Here the task is to find the biaxial strain in the (001) plane that brings the volume per atom of GeO2 (rutile) to 9.57 Å³, with a tolerance of 0.03 Å³. The runs are done with PBEsol in Quantum ESPRESSO. Keep in mind that the only settings I am able to compute are -2, -1, 0, +1 and +2 %.

Starting at 0 %, I find 9.44 Å³. I have a value that is too low. Because stretching a crystal usually gives it more volume, the next setting to try is +2 %, and it yields 9.71 Å³. A straight line through the last two runs reaches the target at about +1.0 %. The nearest setting available is +1 %, which gives 9.57 Å³. This is near enough to 9.57 Å³, and the search is finished.

I collect every run from the steps above in the following table, in the order in which they were made.

| strain (%) | volume per atom (Å³) |
|---|---|
| 0 | 9.44 |
| 2 | 9.71 |
| 1 | 9.57 |